This section seeks the pressure that brings the mean nearest-neighbour distance of Co3IrSi3Ge (R3) to 2.3611 Å within 0.0007 Å, using a series of PBE calculations in GPAW 26.7.0. The set of settings at which calculations were possible is limited to 0, 2.5, 5 and 7.5 GPa.

The starting point is 0 GPa, for which the calculation returns 2.3659 Å. At this stage the result is too high. It is known that pressure usually brings the atoms closer together, and the search therefore moves to 2.5 GPa. This setting gives 2.3611 Å. The result is therefore within the tolerance, and the search concludes.